## Finding the pressure at which ZrTi2Si2Ge (Cmmm) reaches a given volume per atom

The target is a volume per atom of 15.106 Å³ for ZrTi2Si2Ge (Cmmm), within 0.070 Å³, and the setting to find is the pressure. The runs used PBEsol in GPAW 26.7.0. Settings other than 0, 5, 10 and 15 GPa cannot be run.

At 10 GPa, the first run gives 14.672 Å³. The value so far is too low. Since pressure lowers the volume per atom, the next run was 5 GPa, which gave 15.152 Å³. This lies within the tolerance of the target, which ends the search.